**Biaxial strain in the (0001) plane needed for a chosen maximum zone-centre phonon frequency without LO shift in C (R-3m)**

This search finds the biaxial strain in the (0001) plane for which the maximum zone-centre phonon frequency without LO shift of C (R-3m) equals 1663 cm⁻¹ within 9 cm⁻¹. Calculations: LDA, CP2K. Calculations exist for -1.6, -0.8, 0, +0.8 and +1.6 % and for no other settings.

First run: 0 %, giving 1612 cm⁻¹.
This is too low. One run does not show which way to go, so we try -0.8 %. It gives 1660 cm⁻¹.
The value is close enough. The search ends after two runs.